A screen of crystals of space group R3 for a given shear modulus

We search among 11 crystals of space group R3 for one with a shear modulus of 92.24 GPa. A difference of 1.00 GPa is allowed. Each candidate is calculated in turn with rigid-ion Morse in LAMMPS 22 Jul 2025. Below is the volume per atom of each candidate, as found in earlier calculations.

| candidate | volume per atom (Å³) |
|---|---|
| Mg2Zn2Ge3SnO12 | 10.20 |
| AlFe3O6 | 9.18 |
| Mg4Ti2SiGeO12 | 10.07 |
| CaZnSn2O6 | 12.27 |
| AlCuSn2O6 | 10.35 |
| Ti2CoNiO6 | 10.49 |
| BaTiFe2O6 | 11.87 |
| TiCoNiSnO6 | 10.92 |
| Ti2ZnNiO6 | 10.38 |
| ZrMn2SnO6 | 12.09 |
| MnZnSn2O6 | 11.67 |

Among crystals of space group R3, a larger volume per atom mostly goes with a lower shear modulus. Earlier results show this. It guides our choice.

We begin with CaZnSn2O6 and obtain 61.61 GPa. Too low. We need a smaller volume per atom, so we take Mg2Zn2Ge3SnO12 (10.20 Å³). It gives 79.21 GPa. The result is too low. A crystal with a smaller volume per atom should help. We choose AlFe3O6, at 9.18 Å³, and get 120.12 GPa. Linear estimate puts the volume per atom at about 9.88 Å³, so Mg4Ti2SiGeO12 (10.07 Å³) is next. It gives 81.85 GPa. No crystal was found. The wanted volume per atom lies between 9.18 Å³ and 10.07 Å³, judging by the results and the rule that guided the search. The untried candidates all fall outside this range. The closest was Mg4Ti2SiGeO12, with 81.85 GPa.